**Locating a crystal with a specified net spin moment per atom among crystals that contain vanadium**

This workflow searches 12 crystals that contain vanadium for a net spin moment per atom of 0.781 μB, accepting results within 0.030 μB. Each candidate is calculated in turn with PBE in SIESTA.

Values of density of states near the Fermi level from earlier calculations are available for all candidates:

| candidate | DOS within 0.2 eV of the Fermi level (states/eV per atom) |
|---|---|
| Zr2VCoH6 (Amm2) | 0.42 |
| TiNbVN3 (Imm2) | 0.54 |
| VWO5 (Amm2) | 0.31 |
| NaVS2 (R-3m) | 1.08 |
| Sr2NbVO6 (P4/mmm) | 0.29 |
| TiVO4 (I-4m2) | 0.54 |
| HfVNi6 (P-6m2) | 0.70 |
| BaVSO2 (Pmm2) | 0.39 |
| V2O3 (R-3c) | 0.80 |
| V2CuAuTe4 (P-6m2) | 0.90 |
| Ca2VPtO6 (C2/m) | 0.28 |
| VAg3 (Cu3Au type) | 0.68 |

Among crystals that contain vanadium, a higher density of states near the Fermi level has mostly gone with a larger net spin moment per atom in earlier results. The search uses this to decide which candidate to try.

We begin with Sr2NbVO6, which gives 0.175 μB. The last result is short of the target, so the search moves to V2O3, which has a higher density of states near the Fermi level (0.80 states/eV per atom). It returns 0.792 μB. This crystal meets the target of 0.781 μB, which concludes the search after two runs.